## Screening films with (010) faces by ionisation energy

Which of 12 films with (010) faces has an ionisation energy of 7.21 eV, within 0.20 eV? We calculate the ionisation energy for one candidate at a time, with HSEsol in VASP. Before these calculations we relax all structures with PBEsol. For each candidate, earlier calculations provide the band gap. We list these values below.

| candidate | crystal structure | film | band gap (eV) |
|---|---|---|---|
| Si3GeC2(010) | Cc | 15.1 Å | 0.3 |
| RuP2(010) | Pnnm | 11.7 Å | 1.1 |
| Si2Ge3Sn(010) | Imm2 | 18.2 Å, H-capped | 1.0 |
| Ca2ClF3(010) | – | 7 Å, Cl at the surface | 7.5 |
| Ca2HF3(010) | – | 7 Å, H at the surface | 5.7 |
| NaAgH2F4(010) | C2/m | 5.3 Å | 4.8 |
| InTe(010) | C2/m | 8.8 Å | 1.0 |
| Sn2Sb2Te5(010) | Cm | 6.2 Å | 0.8 |
| Ga3AlN4(010) | Cm | 4.7 Å | 2.7 |
| GaIn2As3(010) | Cc | 19.0 Å | 1.1 |
| ScInCu2O4(010) | C2/m | 8.1 Å | 2.0 |
| CaF2(010) | Pnma | 7.1 Å | 8.5 |

For films with (010) faces, earlier results link the two properties: when the band gap is larger, the ionisation energy is mostly higher. We choose candidates with this in mind.

The search begins with GaIn2As3(010), at an ionisation energy of 5.31 eV.

This is too low. So we pick a crystal with a larger band gap: NaAgH2F4(010), with 4.8 eV. It gives 7.17 eV.

So this crystal is the one we want. The search ends.